The volume per atom of MoP (WC type) should come to 14.473 Å³, within 0.050 Å³. I searched for the biaxial strain in the (0001) plane that does this, using PBE in CP2K 2026.2. Keep in mind that the settings are limited to -1.2, 0, +1.2 and +2.4 %.

I began with a run at +1.2 %. It came out at 14.867 Å³. The value is too high. From physics, stretching a crystal usually gives it more volume. So the next run uses 0 %. The result is 14.620 Å³. A straight line through the last two runs reaches the target at about -0.7 %. The nearest available setting is -1.2 %. It gave 14.376 Å³. Neither -1.2 % nor 0 % is within the tolerance, though 14.473 Å³ lies between their results. They are neighbours, so nothing is left to try. The nearer one is -1.2 %, at 14.376 Å³. A linear estimate gives about -0.7 %.